We look for a crystal with a band gap of 7.7 eV, give or take 0.3 eV, among 16 crystals of three elements. The calculations use PBE+D4 in CP2K and are done for one candidate at a time. The structures were not relaxed with the same method: that step was done earlier with PBEsol. For each candidate, the mean atomic mass is known in advance. It is listed here.

| candidate | structure | mean atomic mass (u) |
|---|---|---|
| In6PN5 | P3m1 | 66 |
| K5AuAs2 | P6_3/mmc | 68 |
| Al2Ga3As5 | R3m | 64 |
| ZnGa2S4 | I-4 | 48 |
| Ca2GaSb | Amm2 | 68 |
| GaIn3P4 | R3m | 67 |
| K4Se5S | Cm | 58 |
| CuAg2Sb | Pmn2_1 | 100 |
| AlAuF4 | Cmmm | 50 |
| Ba2ZnSb2 | Ibam | 117 |
| AlIn6As7 | I-4m2 | 89 |
| ZnGa2Te4 | I-4 | 102 |
| NaLi2F3 | P2_1/m | 16 |
| NaLi3F4 | Pm-3m | 15 |
| Ga3InAs4 | Pm | 78 |
| ZnGa2Se4 | I-4 | 74 |

For crystals of three elements, earlier results suggest that the band gap tends to be smaller when the mean atomic mass is higher. We let this guide the search. We start with Ca2GaSb. The calculation gives 0.0 eV. Too low. We therefore choose NaLi3F4, whose mean atomic mass is lower (15 u), and find 7.9 eV. Since this crystal meets the target, the search is finished after two runs.